I tried to identify which of 8 crystals that contain hydrogen has a minimum direct gap matching 4.795 eV within 0.080 eV. For this I ran G0W0@PBEsol calculations in VASP, one candidate at a time. The crystal structures used here had already been relaxed with PBE. The table below lists the mean atomic mass of each candidate, which was already known.

\begin{tabular}{lrr}
\hline
candidate & structure & mean atomic mass (u) \\
\hline
LiH & rock salt & 3.97 \\
SrH2 & fluorite & 29.88 \\
MgH2 & Pbcn & 8.77 \\
CaMgH4 & P2\_1/m & 11.40 \\
HfWH2O6 & R-3 & 46.03 \\
HfMoH2O6 & R-3 & 37.24 \\
Ca2HN & P-3m1 & 23.79 \\
HfTeH2O6 & R-3 & 40.41 \\
\hline
\end{tabular}

For crystals that contain hydrogen, earlier results suggest that the minimum direct gap is mostly smaller when the mean atomic mass is higher. I used this rule to pick candidates.

The search started with HfTeH2O6, whose minimum direct gap turned out to be 4.257 eV.

To bring the result up, I went to SrH2, which has a lower mean atomic mass (29.88 u). Its result was 4.846 eV.

I took this crystal as the answer, having made two runs.